Using PBE in Quantum ESPRESSO, we calculated the electron affinity of one candidate at a time, looking among 12 films that contain tellurium for a value of 3.240 eV within 0.050 eV.

Before the search, we gathered the band gap of each candidate from earlier calculations:

| candidate | crystal structure | film | band gap (eV) |
|---|---|---|---|
| GeTe(11-20) | R3m | 12.7 Å | 0.7 |
| ZnCdHgTe3(010) | Cm | 4.6 Å | 1.7 |
| B2Te5(100) | I4/m | 12.0 Å | 0.6 |
| ZrGeTe4(110) | Cmc2_1 | 3.8 Å | 1.2 |
| CuTe2Br(010) | P2_1/c | 12.0 Å | 0.2 |
| Zn4CdTe5(100) | I-4m2 | 4.4 Å | 2.1 |
| Zn2TeSe(11-20) | R3m | 4.2 Å | 2.4 |
| BiSb3Te4S2(010) | Cm | 8.3 Å | 1.1 |
| CdSnTe3(11-20) | R3m | 4.4 Å | 1.1 |
| LiInTe2(110) | I-42d | 13.8 Å | 1.6 |
| MgCd4TeS4(100) | I-4m2 | 4.3 Å | 1.6 |
| SnPbTeS(11-20) | R3m | 4.4 Å | 1.3 |

For films that contain tellurium, earlier results indicated that a larger band gap mostly went with a smaller electron affinity. We used this to choose among the candidates.

1. For the first candidate, BiSb3Te4S2(010), the calculation gave 3.957 eV.
2. Being too high, the result led to the choice of Zn4CdTe5(100), a crystal with a larger band gap of 2.1 eV, which yielded 3.226 eV.

This crystal met the target within the tolerance, and the search ended after two runs.